# Screening crystals that contain aluminium for a target minimum direct gap

Which of 11 crystals that contain aluminium has a minimum direct gap of 0.6 eV, within 0.1 eV? We calculated the minimum direct gap with PBE in FLEUR, one candidate at a time. These calculations were performed on structures relaxed earlier with PBEsol.

The candidates and their previously known mean atomic mass are as follows.

| candidate | mean atomic mass (u) |
|---|---|
| AlGaAsP (Pmm2) | 51 |
| Al2InAs3 (Imm2) | 66 |
| AlGa2N3 (Imm2) | 35 |
| YAlSe3 (Imma) | 71 |
| Al3Sb2P (I-4m2) | 59 |
| Al2GaInN4 (I-4) | 37 |
| YAlN2 (R3m) | 36 |
| LuAlO3 (R-3c) | 50 |
| Cs2NaAlH6 (Fm-3m) | 32 |
| Sc2AlGa2N5 (R-3m) | 33 |
| ScAlO3 (I4/mcm) | 24 |

For crystals that contain aluminium, earlier results indicate that the minimum direct gap is mostly smaller where the mean atomic mass is higher. The search made use of this relation. The first candidate, ScAlO3, gives a minimum direct gap of 2.8 eV. Since the result is too high, AlGaAsP, whose mean atomic mass is higher at 51 u, was calculated next, giving 1.4 eV. Fitting a straight line to the last two points, the target corresponds to a mean atomic mass near 66 u. Al2InAs3, at 66 u, is the nearest candidate left and yields 1.1 eV. With the value above the target, the search moved to YAlSe3, a crystal with a higher mean atomic mass (71 u), which gives 0.6 eV. This crystal thus satisfies the target of 0.6 eV within the tolerance and is the one sought.